Goal: find the biaxial strain in the (001) plane at which TaNb2VO8 (Cmm2) has a mean nearest-neighbour distance of 2.0138 Å, give or take 0.0006 Å. Method: PET-OMat-S in UPET. The settings we could run are -1.5, -1, -0.5 and 0 %. Nothing in between was computed.

Starting point 0 %, result 2.0204 Å. Stretching a crystal usually moves its atoms apart. Given that the value is too high, -1 % is the sensible next setting, and it gives 2.0136 Å. This one is inside the tolerance, and the search ends with two runs.